## Locating a prescribed elastic constant C13 within crystals of space group P3m1

Which of 8 crystals of space group P3m1 has an elastic constant C13 of 215.21 GPa, within 2.00 GPa? The elastic constant C13 is calculated for one candidate at a time with PET-OMat-S in UPET.

Earlier calculations give the mean nearest-neighbour distance of every candidate. These values are collected in the following table.

| candidate | mean nearest-neighbour distance (Å) |
|---|---|
| TiNbVN3 | 2.134 |
| Zn6TeS5 | 2.379 |
| Cu2AuSn | 2.632 |
| AlGa2SbAs2 | 2.518 |
| ZrGeSnC | 2.296 |
| ZnCd3Te2Se2 | 2.689 |
| AlInAsP | 2.456 |
| Ge7Pb | 2.537 |

Among crystals of space group P3m1, a larger mean nearest-neighbour distance has in earlier results mostly gone together with a lower elastic constant C13. The search draws on this tendency. The first candidate is AlInAsP. Its elastic constant C13 comes out as 31.41 GPa. The value lies below the target. A smaller mean nearest-neighbour distance is called for, and TiNbVN3, at 2.134 Å, gives 215.33 GPa. The target is reached with TiNbVN3, which gives 215.33 GPa.